**Picking one of the point defects in crystals that contain nickel by its substitution energy**

Which of these 14 point defects in crystals that contain nickel has a substitution energy of 0.73 eV, within 0.06 eV? To answer that, the candidates were calculated one at a time with LDA in the unnamed plane-wave code.

We already have the change in volume per atom of each candidate from previous calculations. They are:

| candidate | crystal structure | defect | change in volume (%) |
|---|---|---|---|
| Ni | fcc | Ir-doped, cell of 27 atoms | 1.735 |
| ZrNi5 | F-43m | Co-doped, cell of 24 atoms | 0.106 |
| TiCoNiSi6 | I4mm | Ag-doped, cell of 36 atoms | 2.113 |
| Ni2Ge | P6_3/mmc | Pd-doped, cell of 36 atoms | 1.452 |
| NiPtSi2 | Pmn2_1 | Fe-doped, cell of 32 atoms | -0.293 |
| NiCu2 | fluorite | Co-doped, cell of 24 atoms | 0.024 |
| LiNiCu2 | P4/mmm | Ga-doped, cell of 32 atoms | 0.792 |
| MnFeNiPt | P4mm | Ag-doped, cell of 32 atoms | 1.429 |
| FeCoNi2B4 | Pm | Mn-doped, cell of 32 atoms | 0.174 |
| CoNiCu2 | P4mm | Au-doped, −3.6% biaxial strain in the (001) plane, cell of 36 atoms | 1.284 |
| CoNi3Si8 | P4/mmm | Mn-doped, cell of 48 atoms | -0.191 |
| Co3Ni2Si10 | C2/m | Fe-doped, cell of 30 atoms | -0.074 |
| NiPdSi | P-62m | Sn-doped, cell of 27 atoms | 2.748 |
| FeNiPt2 | P4/mmm | Pd-doped, cell of 32 atoms | 1.045 |

The choice is guided by earlier results for point defects in crystals that contain nickel: in those, a larger change in volume per atom mostly came with a higher substitution energy. For the first run I took Pd-doped FeNiPt2, and the result is 0.24 eV. This is less than the target, which points toward a larger change in volume per atom. Ag-doped MnFeNiPt, with 1.429 %, gives 0.67 eV. This crystal is the answer, since its result is within the tolerance of the target.